Calculations at the revPBE+D3(BJ) level in VASP 6.6.1 are used here to find at which volume per atom the pressure of MgO (rock salt) equals -3.6 GPa, within 0.5 GPa. For now, the runs are limited to the settings 9.056, 9.215, 9.241, 9.425 and 9.734 Å³.

The first run, at 9.734 Å³, gives -8.3 GPa.

So far the result is too low. It is known that a smaller volume means a higher pressure. Following this, the search moves to 9.241 Å³ and obtains -0.9 GPa.

Next, 9.425 Å³ is chosen as the setting nearest to 9.421 Å³, where a straight line through the last two runs meets the target. It gives -3.9 GPa.

Being within the tolerance, this result concludes the search.